### Finding the biaxial strain in the (001) plane at which Li2TaNbO6 (I4mm) reaches a target volume per atom

For Li2TaNbO6 (I4mm), the biaxial strain in the (001) plane is sought at which the volume per atom equals 12.50 Å³ to within 0.02 Å³. The runs use PBEsol in Quantum ESPRESSO. Calculations can be done at -0.75, 0, +0.75 and +1.5 % and at no other setting.

The first value, obtained at 0 %, is 12.29 Å³. It is known that stretching a crystal usually gives it more volume. With the current value too low, the search continues at +1.5 %, which yields 12.50 Å³. The result lies close enough to 12.50 Å³, so the search stops after two runs.